# Candidates from crystals that contain oxygen with a prescribed minimum direct gap

The aim of this search is to identify, among 11 crystals that contain oxygen, one whose minimum direct gap equals 2.601 eV to within 0.090 eV. Each candidate was calculated individually with Quantum ESPRESSO at the PBEsol level. The table below gives the formation energy of each candidate, taken from earlier calculations.

```
candidate     structure  formation energy (eV/atom)
LaYTaNbO8            P2                      −3.282
HfTiO4             P2/c                      −3.371
MgTa2O6            Cmmm                      −2.890
NaMgVO4            Cmcm                      −2.493
Nb2Sn2Pb4O13       Imm2                      −1.890
Sr2VGaO6          Fm-3m                      −2.646
La2YAu3O6          C2/m                      −2.207
CaWO4            I4_1/a                      −2.692
MgZn2O3              Cc                      −1.866
Li2GaRhO4         P-3m1                      −1.476
Mg2TiGeO6          C2/m                      −2.531
```

The choice of the next candidate draws on earlier results for crystals that contain oxygen, in which a higher formation energy was mostly accompanied by a smaller minimum direct gap.

The calculation for HfTiO4, the first candidate, gives 2.955 eV. Since the result is too high, a candidate with a higher formation energy was selected, namely LaYTaNbO8 (−3.282 eV/atom), which gives 3.756 eV. That LaYTaNbO8 lies further from the target than expected shows that the formation energy is not all that matters. Since the result is too high, a candidate with a higher formation energy was selected, namely Sr2VGaO6 (−2.646 eV/atom), which gives 1.599 eV. A straight line through the last two results puts the target at a formation energy of about −2.941 eV/atom. Of the remaining candidates, MgTa2O6 comes closest (−2.890 eV/atom), and it gives 2.558 eV. This is the crystal sought, identified after four runs.